Problem: at which pressure does the band gap of HgS (P3_221) reach 1.470 eV, within 0.020 eV? We answer this with calculations using PBEsol+D3(BJ) in GPAW. All crystal structures had been optimized with HSE06+D3 before the calculations. The allowed settings are 0, 0.5, 1, 1.5 and 2 GPa, and no others.

Start with a run at 0 GPa. This gives 1.588 eV.
The first setting lies at the end of the range. Its value is too high. So the search continues on the one side that is left, with 0.5 GPa. This gives 1.474 eV.
The value matches the target within the tolerance. The search is complete after two runs.